### Share of Zr replaced by Ta as a control parameter for the Debye temperature of ZrC (rock salt)

This section determines which share of Zr replaced by Ta brings the Debye temperature of ZrC (rock salt) to 621 K within 4 K, using PBEsol in VASP. Calculations are available only at 0, 25, 50 and 75 %.

A first calculation at 0 % yields 709 K.

A value that is too high at the extreme setting of the range leaves only one direction open. The search continued with 50 % and obtained 645 K.

A straight line through the last two runs reaches the target at about 69 %. The nearest available setting is 75 %, which gives 623 K.

The result is close enough to 621 K to lie within the tolerance, so the search stops here.